Which pressure gives Ba3ZnP2S (P4/mmm) the density I wanted

I wanted to find the pressure at which Ba3ZnP2S (P4/mmm) has a density of 4.21 g/cm³, give or take 0.01 g/cm³, and used PBE+D3(BJ) in SIESTA to get there. Keep in mind that I can only compute at 0, 0.5, 1 and 1.5 GPa.

First I tried 0 GPa. That gives 4.16 g/cm³. At this point the value is too low. Since pressure raises the density, I moved to 1 GPa, which gave 4.26 g/cm³. A straight line through the last two runs reaches the target at about 0.50 GPa. The nearest setting I can use is 0.5 GPa, which gives 4.21 g/cm³. This is close enough to 4.21 g/cm³, so no further runs were needed.